## Adjusting biaxial strain in the (0001) plane to reach a set mean nearest-neighbour distance for CuCl (wurtzite)

This report covers a search for the biaxial strain in the (0001) plane that gives CuCl (wurtzite) a mean nearest-neighbour distance of 2.348 Å within 0.002 Å, based on PBE calculations in GPAW. No settings other than -1, -0.5, 0, +0.5 and +1 % can be run.

The first run, at −0.5 %, gives 2.333 Å. Status: the value is too low. It is known that stretching a crystal usually moves its atoms apart. Setting +0.5 % lies on the side this indicates, and its result is 2.349 Å. That meets the target of 2.348 Å within the set tolerance, so no further runs are needed.